At which biaxial strain in the (001) plane does the volume per atom of SnO2 (rutile) come to 11.919 Å³, within 0.010 Å³? Calculations with r2SCAN, run in VASP, are used to answer this. Runs are restricted to the settings -1.5, -1, -0.5 and 0 %.

The search begins at 0 %, which gives 12.145 Å³. So far the result is too high. It is known that stretching a crystal usually gives it more volume. The next setting was therefore −1 %, which gave 11.989 Å³. The last two runs, joined by a straight line, point to about −1.45 %. At −1.5 %, the nearest available, 11.913 Å³ is obtained. The target of 11.919 Å³ is met within the tolerance. The search is complete after three runs.

A summary of every run is given below, in the order of execution.

| strain (%) | volume per atom (Å³) |
|---|---|
| 0 | 12.145 |
| −1 | 11.989 |
| −1.5 | 11.913 |